Here is a search problem. For Ni2AuSn (P4/mmm), at which biaxial strain in the (001) plane does the volume per atom come to 14.84 Å³ within 0.01 Å³? The runs use PET-OMat-S in UPET. Only the settings 0, +1.2, +2.4 and +3.6 % are open to us, so we work with these.

At +3.6 %, the first calculation gives 15.04 Å³. The value so far is too high. Since stretching a crystal usually gives it more volume, the next setting should be +2.4 %. It gives 14.98 Å³. Drawing a straight line through the last two points, we expect the target near -0.4 %. We run the closest setting, 0 %, and get 14.84 Å³. The result falls within the tolerance, so the search is finished after three runs.